### Picking a crystal by its band gap among crystals of space group R-3c that contain sulfur

The goal: among 8 crystals of space group R-3c that contain sulfur, find a band gap of 0.97 eV. Within 0.07 eV is fine. The band gap comes from r2SCAN, run in VASP, candidate by candidate.

We already know the volume per atom of each candidate from earlier calculations. Here they are.

```
candidate  volume per atom (Å³)
TeS3                      21.59
In2S3                     22.32
Lu2S3                     23.79
LaAlS3                    20.46
Fe2S3                     13.69
CdCS3                     20.21
ZnCS3                     17.24
LaCrS3                    20.29
```

For crystals of space group R-3c that contain sulfur, a larger volume per atom mostly goes with a larger band gap. That is what earlier results show. So it guides our choice.

1. We start with Fe2S3. Its band gap comes out at 0.00 eV.
2. Too low. So next we want a larger volume per atom. That's ZnCS3, at 17.24 Å³. It gives 0.77 eV.
3. That's below the target. We go for a larger volume per atom: CdCS3, with 20.21 Å³. Result: 0.92 eV.

That is close enough to 0.97 eV. We are done after three runs.